# Finding the biaxial strain in its plane at which GaTe (single layer) reaches a given minimum direct gap

In this exercise, the biaxial strain in its plane is varied until the minimum direct gap of GaTe (single layer) equals 1.53 eV within 0.03 eV. The values are calculated with LDA using GPAW. The search is restricted to the settings at which runs can be performed, namely -2.4, -1.2, 0, +1.2 and +2.4 %.

At -1.2 %, the initial run gives 2.14 eV. The value exceeds the target, but one run does not tell us which way to proceed. We therefore try +1.2 %, which gives 1.79 eV. A linear estimate from the last two results places the target near +3.0 %. We therefore run at +2.4 %, the nearest setting available, and obtain 1.53 eV. The result therefore meets the target within the tolerance. In total, three runs were needed.